Search among crystals that contain silicon for a crystal with a specified mean nearest-neighbour distance

Among 12 crystals that contain silicon, the aim was to find one with a mean nearest-neighbour distance of 2.526 Å within 0.020 Å. The mean nearest-neighbour distance was calculated for one candidate at a time with r2SCAN in the unnamed plane-wave code. The table below lists the mean atomic mass, known in advance for each candidate.

```
candidate          mean atomic mass (u)
VWSiC (Pmm2)                         69
NbRu3Si2 (P4/mmm)                    75
Hf3TaSiC (Aem2)                     126
Si7Sn (Cm)                           39
Si5Ge3 (Cm)                          45
Ni3PdSi2Ge2 (Pm)                     60
SrSi2Sn2 (P-3m1)                     76
HfWSiC (Pmmm)                       101
ZnCu2SiSe2S2 (C2)                    55
ZrSi5Ge6 (C2)                        56
HfSiO4 (F-43m)                       45
HfTiSiGe (Cmm2)                      82
```

Earlier results for crystals that contain silicon showed that those with a higher mean atomic mass mostly had a larger mean nearest-neighbour distance. This guided the choice of candidates.

For ZnCu2SiSe2S2, the first crystal calculated, the result was 2.248 Å. Since the value fell short of the target, the next candidate had a higher mean atomic mass. This was HfTiSiGe (82 u), which gave 2.614 Å. The straight line through the previous two results reached the target at a mean atomic mass of about 76 u. Among those left, SrSi2Sn2 was nearest, at 76 u, and its result was 2.798 Å. The rule of thumb failed for SrSi2Sn2, whose result lay further from the target. The mean atomic mass alone was therefore not decisive, and the search went on. Since the value exceeded the target, the next candidate had a lower mean atomic mass. This was ZrSi5Ge6 (56 u), which gave 2.422 Å. A straight line through the last two results placed the target at a mean atomic mass of about 62 u. Of the remaining candidates, Ni3PdSi2Ge2 came closest (60 u) and gave 2.325 Å. The result of Ni3PdSi2Ge2 did not follow the expected trend and moved away from the target. This indicated that the mean atomic mass did not account for everything, and the search proceeded. Since the value fell short of the target, the next candidate had a higher mean atomic mass. This was NbRu3Si2 (75 u), which gave 2.537 Å. With this result, the crystal that was looked for had been found.